# Search over pressure for a set band gap of NaInCl4 (R-3m)

The band gap of NaInCl4 (R-3m) should come to 3.10 eV (tolerance 0.02 eV). The pressure is varied, and each setting is calculated with HSE06@PBE in GPAW 26.7.0. Geometries come from an earlier relaxation with PBEsol. The available settings are 0, 1.5, 3 and 4.5 GPa, and no others can be run.

First run at 0 GPa: 2.96 eV. With the first run at the end of the range and the result too low, the search can only go one way. 1.5 GPa comes next and gives 3.10 eV. Target reached, and the search ends after two runs.